The aim is to find the pressure at which HfWTe4 (P3m1) attains a lattice parameter a of 3.602 Å (tolerance 0.006 Å). Calculations with rev-vdW-DF2 in VASP are used to answer this. Calculations are available only at the following settings: 0, 2, 4 and 6 GPa.

The run at 4 GPa returns 3.642 Å. At this stage the result is too high. It is known that pressure usually shortens the lattice parameters. The search therefore moves to 6 GPa, where the value is 3.604 Å. This lies within the tolerance, and the search ends here.